For LaMn2Si2 (I4/mmm), which biaxial strain in the (001) plane gives a strain normal to the plane of -3.2 %, within 0.4 %? We answer this with calculations in UPET 0.3.1, using PET-OMat-S. A run may be requested at -3, -1.5, +1.5 and +3 %, but not at any other setting.

Starting at +1.5 %, we obtain -1.6 %. So far the result is too high. Given that a crystal that is stretched in a plane usually gets thinner across it, the setting on the side indicated is +3 %, and it yields -3.2 %. The result falls within the tolerance, so no further runs are needed. In all, two runs were made.